Finding the strain along [110] under uniaxial stress at which BP (zinc blende) reaches a target volume per atom

This search varies the strain along [110] under uniaxial stress for BP (zinc blende) until its volume per atom comes within 0.02 Å³ of 11.56 Å³. Each run uses r2SCAN+D3(BJ)-ATM in the unnamed plane-wave code. Runs are possible only at -2, -1, 0, +1 and +2 %.

A run at -2 % opens the search with 11.38 Å³. The value so far is too low. Since stretching a crystal usually gives it more volume, the next run uses -1 %. It gives 11.47 Å³. The linear estimate from the last two runs is about 0.0 %. We run at 0 %, the closest available setting, and get 11.56 Å³. The value falls within the tolerance. No further run is needed.